Finding the pressure that gives CuPd (CsCl type) a chosen Drude plasma energy

The Drude plasma energy of CuPd (CsCl type) is to be brought to 5.85 eV, within 0.03 eV, by a suitable choice of pressure. The calculations use PBE in VASP 6.6.1. The choice is limited to 0, 5, 10 and 20 GPa, since these are the only settings at which runs can be made.

Starting at 20 GPa, the calculation gives 6.19 eV. The search began at the edge of the available settings, where the result came out too high. This leaves one direction open, and the run with 5 GPa gives 5.84 eV. The result lies within the tolerance, and the search stops here.